Which of 14 crystals that contain silicon has a minimum direct gap of 2.10 eV, within 0.30 eV? Calculations in GPAW with GLLB-SC answer this, one candidate after another. Before these calculations, the structures were relaxed with another method. That method was r2SCAN. The table below lists the mean atomic mass of each candidate. These values are already known.

| candidate | structure | mean atomic mass (u) |
|---|---|---|
| SiGe7 | P-4m2 | 67.06 |
| Ca3SiSe | Imma | 45.46 |
| SiGeO4 | Imm2 | 27.45 |
| SnSiO4 | Cmmm | 35.13 |
| SiGe2 | I-4m2 | 57.78 |
| Si5Sn | Imm2 | 43.19 |
| Si3Ge3N8 | Imm2 | 29.59 |
| Si2Ge3Sn | Imm2 | 65.46 |
| Si3GeO8 | P-4 | 23.74 |
| CsRbSiI5Br | Imm2 | 106.76 |
| MgSiAs2 | I-42d | 50.56 |
| Si11Ge5 | Pm | 42.01 |
| TiSi3O8 | P3m1 | 21.68 |
| Ti2Si3C5 | P3m1 | 24.00 |

We use a rule from earlier results for crystals that contain silicon. In these crystals, the minimum direct gap mostly falls as the mean atomic mass rises. So a higher mean atomic mass points to a smaller minimum direct gap.

SnSiO4 is the first candidate. It gives a minimum direct gap of 4.59 eV. The value is too high. We therefore choose a crystal with a higher mean atomic mass. That crystal is MgSiAs2, with 50.56 u. It gives 2.23 eV. This is within the tolerance of the target. This crystal is the one we were looking for.